### Adjusting the pressure to set the density of GaB3Sb2As2 (P3m1)

At which pressure does the density of GaB3Sb2As2 (P3m1) reach 6.20 g/cm³, within 0.03 g/cm³? We answer this with PET-OMAD-S calculations in UPET. Runs can be carried out at 0, 4, 8 and 12 GPa but not in between or beyond these settings.

The first run, at 0 GPa, gives 5.76 g/cm³. It is well established that pressure raises the density. With the current value too low, the sensible next choice is 4 GPa, and it yields 5.99 g/cm³. A linear estimate from the last two results puts the target near 7.7 GPa. We therefore run at 8 GPa, the closest available setting, and obtain 6.19 g/cm³. With the result inside the tolerance around the target of 6.20 g/cm³, the search is complete.